For CoSnH3 (Cmcm), the volume per atom is to be brought to 10.080 Å³, within 0.010 Å³, by choice of strain along [001] under uniaxial stress. Each run is a calculation with PBE+D3(BJ) in VASP. The calculations are restricted to the settings -1.5, 0, +1.5 and +3 %.

At -1.5 %, the first run yields 9.887 Å³. With the value too low, the next setting is chosen on the side indicated by physics: stretching a crystal usually gives it more volume. This gives 0 %, with the result 9.991 Å³. From the last two runs, a straight line puts the target near +1.3 %. Taking the closest setting, +1.5 %, gives 10.084 Å³. The result lies within the tolerance, and the search stops here, after three runs.